**Search over share of In replaced by Al for a set band gap in Y2Sc3In3N8 (Pmm2)**

PBE calculations in the unnamed code are used to find the share of In replaced by Al that gives Y2Sc3In3N8 (Pmm2) a band gap of 0.67 eV. A result within 0.04 eV counts as a match. Runs are available only at 0, 33.3, 66.7 and 100 %.

At 33.3 %, the first result is 0.93 eV. Too high. A single run cannot show the direction, so 66.7 % is tried next. It gives 0.74 eV. The last change moved the value the right way. Going further, to 100 %, gives 0.55 eV. Between 66.7 % and 100 % there is no further setting. The target of 0.67 eV lies between their two results. Each misses it by more than the tolerance. The closer is 66.7 %, giving 0.74 eV. A linear estimate places the target near 79 %.